Here we have 11 crystals of three elements, and we look for one with a Young's modulus of 83.19 GPa, within 6.00 GPa. The Young's modulus is calculated for one candidate at a time with SevenNet-l3i5 in SevenNet.

Here is the volume per atom for each candidate, as found in earlier calculations:

| candidate | structure | volume per atom (Å³) |
|---|---|---|
| CoCuRu2 | Pmmm | 12.62 |
| CaZn3O4 | P3m1 | 13.67 |
| ReW3O12 | P4/mmm | 14.22 |
| Ir2SiGe | Pmn2_1 | 15.04 |
| Ga4P3N | P-43m | 18.14 |
| Fe2NiRu | P2/m | 12.01 |
| HfNbO4 | P2_1/c | 12.56 |
| Ga3In2Sb5 | R3m | 32.66 |
| ZnCuS2 | P3m1 | 19.00 |
| Ru2SiP | Pmc2_1 | 13.74 |
| Al4CuRu | I422 | 15.59 |

For crystals of three elements, a larger volume per atom mostly goes with a lower Young's modulus, as earlier results show. That helps us decide which candidate to try. We begin with Ir2SiGe, and the result is 128.61 GPa. Too high. So we look for a larger volume per atom and choose Ga4P3N, at 18.14 Å³. Its result is 84.53 GPa. That is the crystal we wanted. The search ends here.